# Finding the pressure at which ScCuS2 (P3m1) reaches a target lattice parameter c

At what pressure is the lattice parameter c of ScCuS2 (P3m1) 5.9731 Å, to within 0.0060 Å? We find out with PET-MAD-S 1.6 calculations in UPET. Runs are possible only at 0, 1.5, 3 and 6 GPa.

At 0 GPa, the first result is 6.0008 Å.

The current result is too high. It is known that pressure usually shortens the lattice parameters. This points to 1.5 GPa, which gives 5.9690 Å.

This lies within the tolerance, so the search ends after two runs.